## Finding a target c-axis product of resistivity and mean free path among crystals of the CdI2 type

Goal: among 15 crystals of the CdI2 type, one with a c-axis product of resistivity and mean free path of 22.79 ×10⁻¹⁶ Ω m², within 2.00 ×10⁻¹⁶ Ω m². I run PBE in VASP 6.6.1 on the candidates one after the other.

From earlier calculations I already have the volume per atom of each candidate:

| candidate | volume per atom (Å³) |
|---|---|
| PtTe2 | 25.89 |
| BaSi2 | 25.53 |
| Ta2C | 13.98 |
| CoRu2 | 12.95 |
| CaSi2 | 21.60 |
| NiRu2 | 13.05 |
| SrSi2 | 23.68 |
| RhTe2 | 24.84 |
| Ta2Ag | 18.25 |
| Ga2Cu | 15.66 |
| Ti2O | 12.32 |
| Nb2C | 14.15 |
| LiSi2 | 18.49 |
| Sn2O | 19.86 |
| PtRu2 | 14.43 |

From what I have seen before for crystals of the CdI2 type, the volume per atom and the c-axis product of resistivity and mean free path tend to rise together. I pick candidates on that basis.

First run: Ta2Ag, with a c-axis product of resistivity and mean free path of 4.69 ×10⁻¹⁶ Ω m². To bring the value up I chose RhTe2, whose volume per atom of 24.84 Å³ is larger. Its result is 21.67 ×10⁻¹⁶ Ω m². That matches 22.79 ×10⁻¹⁶ Ω m² within tolerance, so I have my crystal.